### Finding the pressure that gives GaAl3N4 (Pm-3m) the wanted lattice parameter a

The question here is at which pressure the lattice parameter a of GaAl3N4 (Pm-3m) reaches 4.039 Å, within 0.004 Å. We answer it with PET-OMat-S calculations in UPET 0.3.1. Only a fixed set of settings is available for runs, namely 0, 4, 8 and 16 GPa.

At 0 GPa, the first calculation gives 4.123 Å. So far the result is too high. The physics helps here: pressure usually shortens the lattice parameters. Following that, we go to 8 GPa, which gives 4.082 Å. Drawing a straight line through the last two results puts the target near 16.4 GPa. We run the closest setting, 16 GPa, and get 4.041 Å. This falls inside the tolerance, so the search is finished.

All runs mentioned so far are listed below in the order they were carried out.

```
pressure (GPa),a (Å)
0,4.123
8,4.082
16,4.041
```